The task for Y2O3 (Ia-3) is to find the pressure that brings its lattice parameter a to 10.3028 Å, within 0.0100 Å, using PBEsol calculations in VASP. Of all possible settings, only 0, 4, 8 and 12 GPa can be used in a run.

Starting point 0 GPa yields 10.5417 Å. Current result is too high, and pressure usually shortens the lattice parameters. That points to 8 GPa, which comes out at 10.3733 Å.

The target should fall at about 11.3 GPa, going by a straight line through the last two runs. 12 GPa is the nearest available choice and gives 10.3009 Å. That is within tolerance, so the search stops here.